We search for the share of Si replaced by Ge that sets the Young's modulus of Si (diamond) to 123.39 GPa within 2.00 GPa. Each run uses PBEsol in the unnamed plane-wave code. Calculations are available only at 0, 25, 62.5, 87.5 and 100 %.

We begin with 62.5 %, which gives 133.56 GPa. The first value is too high. To learn which way to move, we run at 100 %. This gives 115.67 GPa. A straight line through the last two runs reaches the target near 84 %. The nearest available setting is 87.5 %. It gives 122.95 GPa. The search is complete after three runs, as this result lies within the tolerance.